# Adjustment of strain along [1-100] under uniaxial stress to reach the required density of TaNbC (P3m1)

This memo records a search for the strain along [1-100] under uniaxial stress at which TaNbC (P3m1) has a density of 11.53 g/cm³, within 0.01 g/cm³, using PET-OMAD-S in UPET 0.3.1. Only the settings -1, 0, +1 and +2 % can be run.

The search starts at +2 %, which gives 11.43 g/cm³. Status: too low. Because stretching a crystal usually lowers its density, the search moves to +1 %, which yields 11.48 g/cm³. A straight line through the last two runs reaches the target at about 0.0 %. The nearest available setting is 0 %, which gives 11.54 g/cm³. This satisfies the tolerance, so no further runs are needed. Total: three runs.